### Finding the strain along [0001] under uniaxial stress that gives CuPt (R-3m) a chosen maximum zone-centre phonon frequency without LO shift

Which strain along [0001] under uniaxial stress gives CuPt (R-3m) a maximum zone-centre phonon frequency without LO shift of 224 cm⁻¹, within 2 cm⁻¹? We answer this with PBEsol calculations in Quantum ESPRESSO. Runs are available at 0, +1.5, +3 and +4.5 % and at no other setting, so the answer must be one of these.

A first calculation at 0 % gives 250 cm⁻¹.

Our first choice is the setting at one end of the range, and the result is too high. Only one side is left to search. We continue with +1.5 %, which gives 237 cm⁻¹.

If we draw a straight line through the last two results, it hits the target near +3.0 %. At +3 %, the nearest setting, we obtain 224 cm⁻¹.

With this value inside the tolerance, the search is complete after three runs.